The target is an electron affinity of 1.173 eV, within 0.060 eV. The candidates are 11 films that contain barium. Each is calculated in turn with HSE06@PBE in GPAW. A separate relaxation with PBE gave the crystal structures.

The band gaps below are taken from earlier calculations, one per candidate.

| candidate | crystal structure | film | band gap (eV) |
|---|---|---|---|
| Ba2LaTaO6(010) | C2/m | 9.2 Å | 3.63 |
| BaAg2SnSe4(001) | I222 | 12.9 Å | 1.41 |
| BaO(110) | rock salt | 6.0 Å | 2.24 |
| BaClF(100) | P4/nmm | 6.6 Å | 5.98 |
| BaCO3(11-20) | R3m | 5.4 Å | 5.62 |
| BaSr2CaO4(11-20) | – | 8 Å, Ca at the surface | 3.27 |
| BaHgO2(11-20) | R-3m | 6.3 Å | 3.44 |
| BaCdSbF(100) | P4/nmm | 7.0 Å | 0.92 |
| BaSrCl4(110) | – | 10 Å, Sr at the surface | 5.81 |
| BaSr2PbO4(11-20) | – | 8 Å, Pb at the surface | 3.95 |
| BaLiBi(10-10) | P-62m | 14.5 Å | 0.97 |

Earlier results for films that contain barium show a pattern. Those with a larger band gap mostly have a smaller electron affinity. This guides the choice.

The search begins with BaCdSbF(100). It gives 2.614 eV. The result lies above the target. So we move to a larger band gap. BaSr2PbO4(11-20), with 3.95 eV, gives 1.214 eV. That is the crystal we wanted. The search took two runs.